Runs with PBEsol in the unnamed code are used to find the pressure at which ZnSiAs2 (I-42d) reaches a maximum zone-centre phonon frequency without LO shift of 394.8 cm⁻¹. A deviation of up to 0.6 cm⁻¹ is accepted. The settings available for runs are 0, 0.5, 1, 1.5 and 2 GPa, and no others.

The first run, at 0 GPa, gives 389.5 cm⁻¹. The first run at an extreme setting gave a value that was too low. This leaves settings on one side only. We therefore try 1 GPa. The result is 395.2 cm⁻¹. This is close enough to the target of 394.8 cm⁻¹. The search is complete. An interpolation between the runs puts exactly 394.8 cm⁻¹ at roughly 0.930 GPa.